### Screening crystals of three elements for a target electronic permittivity

We sought, among 10 crystals of three elements, a crystal with an electronic permittivity of 3.3 to within 0.1. Candidates were calculated one after another with EV93 using VASP 6.6.1. Prior to these calculations, the geometries were relaxed with r2SCAN.

The following table gives the minimum direct gap of the candidates, taken from earlier calculations.

| candidate | minimum direct gap (eV) |
|---|---|
| Ca3Ta2O8 (R-3m) | 4.9 |
| Sr3Ta2O8 (R-3m) | 5.0 |
| MgSiAs2 (I-42d) | 1.6 |
| LaAgO2 (P6_3/mmc) | 3.4 |
| LiAlS2 (I-42d) | 4.3 |
| LiTaO3 (R3c) | 4.1 |
| Ba3Ta2O8 (R-3m) | 5.4 |
| AlAgS2 (P3m1) | 2.3 |
| MgGa2Se4 (I-42m) | 1.8 |
| LiGaS2 (I-42d) | 3.7 |

Among crystals of three elements, a larger minimum direct gap has mostly been found together with a lower electronic permittivity in earlier results, and the selection of candidates was guided accordingly.

The search started with LiAlS2, whose electronic permittivity comes out as 4.0. As the result exceeds the target, we turned to a crystal with a larger minimum direct gap, namely Sr3Ta2O8 (5.0 eV), which yields 3.4. With the tolerance met, this crystal is identified as the one sought.